In search of the right strain along [0001] under uniaxial stress: the volume per atom of Sc5GaN6 (P-6m2)

Calculations with PET-OMat-S, performed in UPET, are used to locate the strain along [0001] under uniaxial stress at which Sc5GaN6 (P-6m2) has a volume per atom of 13.336 Å³, within 0.020 Å³. Within this study, a crystal can be computed at -1.5, 0, +1.5 and +3 % only.

Starting at +1.5 % gives a value of 13.371 Å³. It is well established that stretching a crystal usually gives it more volume. As the current result was too high, the setting 0 % was the sensible next choice, and it returned 13.276 Å³. No setting met the target. The results at 0 % and +1.5 %, which are neighbouring settings, bracket 13.336 Å³, yet neither lies within the tolerance. The closer of the two is +1.5 %, at 13.371 Å³, and a straight-line interpolation between them reaches the target near +0.9 %.